This section asks which of 8 crystals that contain indium reaches a band gap of 2.97 eV, to within 0.10 eV. Candidates are calculated one by one with PBEsol in PySCF. The crystal structures had been relaxed with LDA before these calculations. Each candidate's mean atomic mass is already available. The values are given below.

```
candidate  structure  mean atomic mass (u)
ScInN2          P3m1                    47
GaInN2          P3m1                    53
ScInO3           R3c                    42
LuInN2          P3m1                    79
InAg2Sb         Pmm2                   113
YSc2InO6          R3                    39
YInN2           P3m1                    58
In3Sb           Pmm2                   117
```

Earlier results for crystals that contain indium point to a relation between mean atomic mass and band gap. A higher mean atomic mass mostly comes with a smaller band gap. The search is guided by this relation. The first calculation is for YSc2InO6. It yields a band gap of 3.72 eV. The result is above the target. The next candidate, YInN2, has a higher mean atomic mass of 58 u and gives 0.53 eV. A straight line through the last two results puts the target at a mean atomic mass of about 43 u. Of the crystals left, ScInO3 comes nearest (42 u) and gives 2.93 eV. The result meets the target of 2.97 eV within the tolerance. This crystal is the one sought, and the search ends after three runs.